Searching over the biaxial strain in the (001) plane to reach a target density for OsMo3 (Pm-3n)

Our goal was a density of 12.86 g/cm³, within 0.04 g/cm³, for OsMo3 (Pm-3n). The question was which biaxial strain in the (001) plane gave this, and we found out by calculation with PBEsol in the unnamed plane-wave code. We restricted ourselves to -2.4, -1.2, 0, +1.2 and +2.4 %, because no calculations could be carried out at any other setting.

We started at -2.4 % and got 13.56 g/cm³. At this point the value was too high. We knew that stretching a crystal usually lowers its density, so we chose 0 % as the next setting, on the side that this pointed to. It gave 13.16 g/cm³.

The direction was right and the step too small. A run further on, at +1.2 %, gave 12.95 g/cm³. We had moved the right way but not far enough. The next run, further on at +2.4 %, gave 12.75 g/cm³. Neither +1.2 % nor +2.4 % gave a result within the tolerance, although the target of 12.86 g/cm³ fell between them, and no setting lay between these two. The best we could do was +1.2 %, at 12.95 g/cm³. Drawing a straight line between the two results, we estimated that the target would be reached at about +1.7 %.